Which of 12 indium-doped crystals has a maximum gap near the Fermi level of 1.791 eV, within 0.060 eV? Candidates are calculated one by one with GFN1-xTB in tblite 0.8.0.

Known from earlier calculations, the distance to the site's neighbours values of the candidates are as follows.

```json
[
  {"candidate": "BAs", "crystal structure": "zinc blende", "defect": "In-doped, cell of 54 atoms", "mean distance to neighbours (Å)": 2.4013},
  {"candidate": "BP", "crystal structure": "zinc blende", "defect": "In-doped, cell of 54 atoms", "mean distance to neighbours (Å)": 2.3825},
  {"candidate": "SiC", "crystal structure": "P6_3mc", "defect": "In-doped, +1% biaxial strain in the (0001) plane, cell of 32 atoms", "mean distance to neighbours (Å)": 2.1884},
  {"candidate": "Si5SnC6", "crystal structure": "P3m1", "defect": "In-doped, cell of 48 atoms", "mean distance to neighbours (Å)": 2.1695},
  {"candidate": "Si4SnC5", "crystal structure": "I-4m2", "defect": "In-doped, cell of 50 atoms", "mean distance to neighbours (Å)": 2.1981},
  {"candidate": "Si7SnC8", "crystal structure": "F-43m", "defect": "In-doped, cell of 32 atoms", "mean distance to neighbours (Å)": 2.2306},
  {"candidate": "SiGe", "crystal structure": "P-6m2", "defect": "In-doped, cell of 36 atoms", "mean distance to neighbours (Å)": 2.6966},
  {"candidate": "WS2", "crystal structure": "–", "defect": "In-doped, sheet, cell of 36 atoms", "mean distance to neighbours (Å)": 2.5927},
  {"candidate": "Si", "crystal structure": "I4_1/amd", "defect": "In-doped, +1% biaxial strain in the (001) plane, cell of 54 atoms", "mean distance to neighbours (Å)": 2.6604},
  {"candidate": "WMoS4", "crystal structure": "P-6m2", "defect": "In-doped, +3% biaxial strain in the (0001) plane, cell of 24 atoms", "mean distance to neighbours (Å)": 2.5277},
  {"candidate": "GeSiC2", "crystal structure": "R3m", "defect": "In-doped, cell of 28 atoms", "mean distance to neighbours (Å)": 2.2463},
  {"candidate": "SiGe2C3", "crystal structure": "Cm", "defect": "In-doped, cell of 36 atoms", "mean distance to neighbours (Å)": 2.3021}
]
```

In earlier results on indium-doped crystals, distances to the site's neighbours and maximum gaps near the Fermi level mostly move in opposite directions: a larger distance to the site's neighbours, a smaller maximum gap near the Fermi level. That guides the choice.

A first run on In-doped BP returns a maximum gap near the Fermi level of 1.633 eV. Too low. A crystal with a smaller distance to the site's neighbours comes next: In-doped GeSiC2, at 2.2463 Å. It gives 0.772 eV. Distance to the site's neighbours pointed one way, but the result for In-doped GeSiC2 went the other. The rule of thumb has limits. To bring the value up, the next candidate has a smaller distance to the site's neighbours: In-doped SiC (2.1884 Å). It returns 1.956 eV. A straight line through the last two results puts the target at a distance to the site's neighbours of about 2.1965 Å. Closest among those left is In-doped Si4SnC5 (2.1981 Å), which gives 1.800 eV. The search ends here, after four runs. This crystal is the one sought.